We search for the biaxial strain in the (100) plane that brings the density of FeSbO4 (I-4m2) to 5.08 g/cm³. The tolerance is 0.01 g/cm³. All runs use CHGNet 0.3.0 in the chgnet package. The runs are limited to 0, +0.8, +1.6 and +2.4 %.

A run at 0 % comes first. It gives 5.14 g/cm³. So far the result is too high. Since stretching a crystal usually lowers its density, the next run uses +1.6 %. The result is 5.02 g/cm³. The last two runs, joined by a straight line, hit the target near +0.80 %. The closest available setting is +0.8 %, which gives 5.08 g/cm³. This falls within the tolerance of the target value, 5.08 g/cm³. The search ends after three runs.

Here are the runs described above, listed in the order made.

| strain (%) | density (g/cm³) |
|---|---|
| 0 | 5.14 |
| 1.6 | 5.02 |
| 0.8 | 5.08 |